# Formation energy among crystals that contain titanium

We look for a formation energy of -0.770 eV/atom, within 0.090 eV/atom, among 12 crystals that contain titanium. Each candidate gets its own PBEsol calculation in VASP.

The mean atomic mass is known for every candidate. It is given below:

```json
[
  {"candidate": "ZrHfTi2N4", "structure": "Pmm2", "mean atomic mass (u)": 53},
  {"candidate": "TiIrO3", "structure": "R3c", "mean atomic mass (u)": 58},
  {"candidate": "TiSiO4", "structure": "P6_3", "mean atomic mass (u)": 23},
  {"candidate": "Ti4Co7Si6", "structure": "Im-3m", "mean atomic mass (u)": 45},
  {"candidate": "HfTi3C2N2", "structure": "Pmm2", "mean atomic mass (u)": 47},
  {"candidate": "SrTi2PbO6", "structure": "P4mm", "mean atomic mass (u)": 49},
  {"candidate": "Zr2HfTiS2O6", "structure": "C2", "mean atomic mass (u)": 47},
  {"candidate": "ScTiRuBiO6", "structure": "R3", "mean atomic mass (u)": 50},
  {"candidate": "Hf3TiAl2C2", "structure": "P-3m1", "mean atomic mass (u)": 83},
  {"candidate": "Ti2Ga", "structure": "P6_3/mmc", "mean atomic mass (u)": 55},
  {"candidate": "Ca2TiTaO6", "structure": "P4/mmm", "mean atomic mass (u)": 40},
  {"candidate": "Ti4FeNiIr2", "structure": "R-3m", "mean atomic mass (u)": 86}
]
```

Among crystals that contain titanium, those with a higher mean atomic mass mostly have a higher formation energy. We use this trend to choose the next candidate.

Zr2HfTiS2O6 is calculated first and gives -2.709 eV/atom. Below target. We move to a higher mean atomic mass and calculate Hf3TiAl2C2, at 83 u. This gives -0.733 eV/atom. This crystal is the one we were looking for. The search ends after two runs.